Progress on adjusting strain along [11-20] under uniaxial stress to bring the uniaxial stress of NbMoS4 (P-6m2) to a target value

We want to find the strain along [11-20] under uniaxial stress at which the uniaxial stress of NbMoS4 (P-6m2) comes to −1.0 GPa, to within 0.2 GPa, using PBE+D3(BJ) calculations in GPAW 26.7.0. The calculations can be done at -1, -0.5, +0.5 and +1 % and at no other settings.

A first run at +0.5 % yields 0.9 GPa. Our current value was too high. Physics helps here: more stretching needs more tensile stress. That fixes the side of the next setting, −0.5 %, and the run there gave −0.9 GPa. That meets the target of −1.0 GPa within the tolerance, which ends the search after two runs.